The question is which thickness of a film with (010) faces brings the minimum direct gap of Mg4TeSe3 (Cm) to 2.57 eV, with a tolerance of 0.03 eV. It is answered with LDA calculations in SIESTA. Geometries come from a prior relaxation with PBEsol. Only the following settings can be computed: 4.3, 6.5, 8.6 and 10.8 Å.

The first run, at 8.6 Å, gives 2.65 eV. Too high so far. To find out which way to go, a second run is made at 4.3 Å, with the result 3.07 eV. Reversing direction, the next run is at 10.8 Å and yields 2.57 eV. This run is within the tolerance. No further settings are tried.